**Search over isotropic strain for a target shortest interatomic distance of BeTe (zinc blende)**

The target is a shortest interatomic distance of 2.51 Å for BeTe (zinc blende), with a tolerance of 0.01 Å. The setting varied is isotropic strain, and each point is calculated with r2SCAN in the unnamed plane-wave code. Only 0, +0.5, +1 and +2.5 % can be used as settings for the runs.

Starting from +1 % gives 2.47 Å. Because stretching the lattice lengthens the bonds, a value that is too low points to +2.5 % as the next setting. That run gives 2.51 Å. The tolerance is met, and the search concludes.